For AlCuO2 (R-3m), we search for the pressure that gives a bulk modulus of 210.5 GPa, with a tolerance of 2.0 GPa. The calculations use PBEsol in VASP. The settings we are able to run are 0, 2, 4, 6 and 8 GPa, and no others.

We start at 2 GPa and get 190.5 GPa. The value is below the target, but from a single run we cannot tell the direction. A second run at 4 GPa gives 198.9 GPa. A straight line through the last two runs reaches the target at about 6.8 GPa. The nearest setting available is 6 GPa, which gives 207.1 GPa. The last step went the right way but not far enough, so we go further, to 8 GPa. That gives 215.2 GPa. The search ends without a match. The results for 6 GPa and 8 GPa, which sit next to each other, bracket the target of 210.5 GPa, yet both miss it by more than the tolerance. 6 GPa is closer, at 207.1 GPa, and a linear estimate puts the target at about 6.8 GPa.